### Screening crystals that contain antimony for a chosen value of the elastic constant C12

Which of 14 crystals that contain antimony has an elastic constant C12 of 111 GPa, to within 4 GPa? We calculate the elastic constant C12 with MACE-MPA-0 in MACE 0.3.16, one candidate at a time.

For reference, the table below lists the mean nearest-neighbour distance of every candidate, taken from earlier calculations.

| candidate | mean nearest-neighbour distance (Å) |
|---|---|
| ZnAlSbSe (R3m) | 2.530 |
| Rb2Ca2SbAs (P4mm) | 3.231 |
| Ba2Ca2BiSbS (I4mm) | 3.040 |
| Ni2AuSb (Heusler) | 2.698 |
| AlBiSbAs (R3m) | 2.874 |
| Al5SbP4 (I-4) | 2.407 |
| AlGa5Sb3As3 (P3m1) | 2.544 |
| GdY3Ni4Sb4 (P-43m) | 2.762 |
| Li2TaSbO6 (R-3) | 2.000 |
| In5SbP4 (I-4) | 2.609 |
| AlGa3Sb3As (P3m1) | 2.609 |
| BSb (zinc blende) | 2.296 |
| YSbO4 (I4_1/amd) | 1.971 |
| AgSbS2 (R3m) | 2.505 |

The choice is guided by what earlier results show for crystals that contain antimony, namely that a larger mean nearest-neighbour distance mostly comes with a lower elastic constant C12. The first candidate is GdY3Ni4Sb4, with an elastic constant C12 of 53 GPa. The result lies below the target. We therefore move to BSb, with a smaller mean nearest-neighbour distance of 2.296 Å, and obtain 110 GPa. This result is within the tolerance of the target value, so the search stops, having needed two runs.